At which biaxial strain in the (100) plane does the density of TiO2 (I4_1/amd) reach 3.81 g/cm³, within 0.01 g/cm³? This is answered here by calculations with PBE in VASP 6.6.1. Calculations are available only at the following settings: -1.6, -0.8, 0, +0.8 and +1.6 %.

We begin at 0 %, where the calculation gives 3.78 g/cm³. The value so far is too low. Since stretching a crystal usually lowers its density, the next setting to try is −1.6 %, which gives 3.85 g/cm³.

From the last two runs, a linear estimate places the target at roughly −0.69 %. The next run is at −0.8 %, the closest available setting, and yields 3.81 g/cm³. This is within the tolerance, so the search ends here.

All runs discussed so far are collected in the following table, in the order they were made.

| strain (%) | density (g/cm³) |
|---|---|
| 0 | 3.78 |
| −1.6 | 3.85 |
| −0.8 | 3.81 |